Using CP2K with PBE, we locate the share of Si replaced by In at which Ni3PdSi4 (Pm) reaches a lattice parameter a of 5.49 Å to within 0.02 Å. The available settings are limited to 0, 6.25, 12.5 and 25 %.

The search begins at 6.25 %, which gives 5.39 Å. This is too low, and a single run does not show which way to go, so we add a run at 25 %. It gives 5.63 Å. A linear estimate from the last two runs places the target near 14.1 %. We run the closest available setting, 12.5 %, and obtain 5.50 Å. This lies within the tolerance of the target, and the search ends here.